## Screening of crystals of space group R3m that contain arsenic for a chosen transverse speed of sound

Using Quantum ESPRESSO 7.5 with PBEsol, the transverse speed of sound was computed candidate by candidate to find which of 13 crystals of space group R3m that contain arsenic comes to 2.886 km/s within 0.080 km/s. Each candidate's mean atomic mass, known before the search, is shown below.

| candidate | mean atomic mass (u) |
|---|---|
| GaAlAs2 | 61.6 |
| Ga4SbAs2P | 72.7 |
| B5As2P3 | 29.7 |
| Al3Ga2As3P2 | 50.7 |
| SrAsH | 54.5 |
| B2SbAs | 54.6 |
| Al2SbAs | 62.7 |
| Al4As3P | 45.5 |
| Al2AsP | 40.0 |
| GaTlAsP | 95.0 |
| GaInAsP | 72.6 |
| BaAsH | 71.1 |
| Al3In2As3P2 | 59.7 |

Among crystals of space group R3m that contain arsenic, a higher mean atomic mass has mostly gone with a lower transverse speed of sound in earlier results, and the choice of candidates follows this trend.

To begin, B5As2P3 is taken, giving a transverse speed of sound of 6.073 km/s. The value lies above the target. The search therefore moves to Ga4SbAs2P, whose mean atomic mass of 72.7 u is higher, and obtains 2.694 km/s. From a straight line through the two most recent results, the target corresponds to a mean atomic mass of roughly 70.3 u. The nearest remaining candidate, BaAsH (71.1 u), gives 1.940 km/s. Against the expectation from the mean atomic mass, BaAsH moves the result away from the target, showing that other factors matter as well. Since the value is below the target, the next choice is B2SbAs, whose mean atomic mass is lower at 54.6 u. The result is 4.192 km/s. Next, Al2SbAs is chosen, since its mean atomic mass of 62.7 u lies nearest to 64.2 u, where a straight line through the last two results meets the target. It gives 2.881 km/s. This matches 2.886 km/s within the tolerance, and the search ends with this crystal.